We run VASP 6.6.1 with PBEsol on FeB2 (Pnma) and change the biaxial strain in the (010) plane until the volume per atom lands on 6.84 Å³, within 0.02 Å³. We can only run calculations at -2, -1, 0, +1 and +2 %, so those are the settings we have to work with.

Running first at +2 %, we get 7.26 Å³. Right now we are too high. Here the physics helps: stretching a crystal usually gives it more volume. That points us to +1 %, which gives 7.15 Å³.

If we draw a straight line through the last two points, it reaches the target near -1.8 %. We run the closest available setting, -2 %, and get 6.83 Å³. We now hit 6.84 Å³ within the tolerance, which finishes the search after three runs.